Using WC in SIESTA, we look for the strain along [001] under uniaxial stress at which LaTaO4 (P2/c) reaches a volume per atom of 13.61 Å³, allowing 0.01 Å³ either way. The available settings are -1, -0.5, 0, +0.5 and +1 %, and no others can be run.

The first run, at 0 %, gives 13.63 Å³. Running -0.5 % next gives 13.61 Å³. The choice of side comes from the fact that stretching a crystal usually gives it more volume, and the value before it was too high. This falls inside the tolerance, so the search is finished.